Which strain along [0001] under uniaxial stress brings the transverse strain of Al3AsPN (P3m1) to −0.27 %, within 0.06 %? Calculations with r2SCAN+D4, done in VASP, settle this. Calculations can be done at -2.4, -1.2, +1.2 and +2.4 % and at no other setting.

Start at +2.4 %. The run gives −0.54 %. The value is too low. We know that a crystal that is stretched in one direction usually shrinks across it. So we move to −1.2 %. The result is 0.29 %. Drawing a straight line through the last two results points to about +1.2 %. The next run is at +1.2 %, the nearest possible. It gives −0.28 %. This is close enough. The search stops.

All runs described above are given below, in order.

| strain (%) | transverse strain (%) |
|---|---|
| 2.4 | −0.54 |
| −1.2 | 0.29 |
| 1.2 | −0.28 |